**Selection from crystals that contain nitrogen by band gap**

Among 10 crystals that contain nitrogen, one with a band gap of 0.55 eV, within 0.10 eV, was sought. Each candidate was calculated in turn with BLYP in SIESTA. The structures used here came from an earlier relaxation with PBE. The table below lists the known mean atomic mass of each candidate.

| candidate | structure | mean atomic mass (u) |
|---|---|---|
| Ga4P3N | R3m | 48.2 |
| Zr3Si3N8 | R3 | 33.6 |
| NbRuN2 | P3m1 | 55.5 |
| B4P3N | R3m | 18.8 |
| In4P3N | R3m | 70.8 |
| Al4P3N | R3m | 26.9 |
| Y3GaIn2N6 | P4mm | 54.2 |
| Sc3B5N8 | C2 | 18.8 |
| WMo3N4 | P2/m | 66.0 |
| Si3N4 | P31c | 20.0 |

The choice was guided by earlier results for crystals that contain nitrogen, in which a higher mean atomic mass mostly went with a smaller band gap. The first candidate was Sc3B5N8, with a band gap of 2.55 eV. The value was above the target. A higher mean atomic mass was needed, and Ga4P3N, at 48.2 u, gave 0.00 eV. Being too low, the result pointed to a lower mean atomic mass. Al4P3N (26.9 u) was calculated next and gave 0.53 eV. That result was within the tolerance, and the search among the crystals ended with this one.